Search over share of Si replaced by Hf for a target band gap of Si2GeN4 (Pm)

Search over share of Si replaced by Hf for Si2GeN4 (Pm). Target band gap: 3.86 eV within 0.10 eV. Each run is an HSE06 calculation in VASP. Structures come from an earlier relaxation with PBEsol. Calculations can be done for 0, 25, 50, 75 and 100 % and for no other settings.

The search starts at 100 %, which gives 2.63 eV.

Run one was at an extreme setting. The value was below the target. Only one direction is left to search. 75 % was tried next. Result: 3.23 eV.

A straight line through the last two runs reaches the target at about 49 %. The nearest available setting is 50 %. It gives 3.27 eV.

Right direction, too short a step. Next: 25 %. Result: 3.89 eV.

This is within the tolerance. The search ends here.